## Finding the biaxial strain in the (0001) plane that gives RhRu9 (P-6m2) its target density

The question for RhRu9 (P-6m2) is at which biaxial strain in the (0001) plane its density reaches 12.798 g/cm³, within 0.040 g/cm³. We answer it with PBEsol calculations in CP2K. The choice is restricted to the settings we can actually run, which are -3, -2, -1 and 0 %.

Starting point: -3 %, which gives 13.114 g/cm³. So far the result is too high. We know that stretching a crystal usually lowers its density, so that points to -2 % as the next setting. It gives 12.919 g/cm³. The straight line through the two most recent runs hits the target around -1.4 %. At -1 %, the nearest available setting, we get 12.728 g/cm³. This one does not converge on a setting. The target, 12.798 g/cm³, lies between what -2 % and -1 % give, and both are outside the tolerance. -1 % comes closest with 12.728 g/cm³. Linear interpolation suggests about -1.4 % would hit it.